It is to be determined which of 12 crystals of four elements reaches a refractive index of 2.49, with a tolerance of 0.03. The calculations are run one candidate at a time in Quantum ESPRESSO, with PBEsol. From earlier calculations, the following values of minimum direct gap are available for the candidates:

```
candidate   structure  minimum direct gap (eV)
Li2TiSiO5      P4/nmm                     3.69
Sr2H2BrCl        P4mm                     3.67
Sc2AlInN4       P-4m2                     1.77
Cs2AgSbCl6      Fm-3m                     2.26
MgCd3SeS3         R3m                     1.32
ScAl2GaN4       P-42m                     3.35
ZrHf2TiO8       P-42m                     3.44
ZrTiPb2O6        I4mm                     2.61
YAl2InN4          I-4                     2.17
CaZn2SeS2        P3m1                     1.60
Ba2H3NO6        P-62m                     2.62
Cs2NaInCl6      Fm-3m                     3.09
```

For crystals of four elements, earlier results indicate that the refractive index is mostly lower when the minimum direct gap is larger. This trend was applied when selecting candidates. Sc2AlInN4 is calculated first, and its refractive index comes out as 2.55. The value lies above the target, and a candidate with a larger minimum direct gap is taken: Cs2AgSbCl6 (2.26 eV), which gives 2.21. With the result below the target, YAl2InN4 is calculated next, as its minimum direct gap of 2.17 eV is smaller. This yields 2.50. Since the result lies within the tolerance of the target, the search among the crystals is ended here, after three runs.